What biaxial strain in the (11-20) plane puts the mean nearest-neighbour distance of HgSiN2 (P3m1) at 1.8926 Å? Within 0.0020 Å is good enough. We try settings one by one with MACE-MPA-0 in MACE. The choices are -2.4, -1.2, 0, +1.2 and +2.4 %. Those are the only settings we can run.

Let's begin at 0 %. We get 1.8812 Å. Right now we are too low. Here is the physics: stretching a crystal usually moves its atoms apart. That points to +1.2 %. The result is 1.8867 Å. Draw a straight line through the last two runs. It hits the target at about +2.5 %. The nearest setting we can use is +2.4 %. There we get 1.8937 Å. Close enough to 1.8926 Å. We can stop.